We look for a formation energy of −2.57 eV/atom, within 0.03 eV/atom, among 11 crystals of space group R32. Each candidate gets its own PBE+U calculation in VASP 6.6.1.

Earlier calculations give the volume per atom for each candidate. The values are listed below.

```
candidate,volume per atom (Å³)
BaNi2Bi2O7,18.92
Sr7FeIr2O12,14.60
SrV2Sb2O7,18.44
YFe3B4O12,10.24
Fe3SbO4F3,21.61
Ca6Mn3FeO12,12.05
NaV3S2O14,13.38
Ca7NiIr2O12,12.73
Ba3CaMn4O12,12.34
CaCo2C2O7,14.89
TaMn3B4O12,10.50
```

Earlier results for crystals of space group R32 show that a larger volume per atom mostly goes with a higher formation energy. This guides the choice among these candidates.

The search begins with SrV2Sb2O7. The result is −2.27 eV/atom.

Above target. We move to a smaller volume per atom and calculate CaCo2C2O7, at 14.89 Å³. This gives −1.93 eV/atom.

CaCo2C2O7 does not follow the rule of thumb. Its result lies further from the target. The volume per atom is clearly not the only factor, and the search goes on. Since the result is too high, the next choice is YFe3B4O12, with a smaller volume per atom of 10.24 Å³. The calculation gives −2.59 eV/atom.

Its result meets the target of −2.57 eV/atom. This crystal is the answer.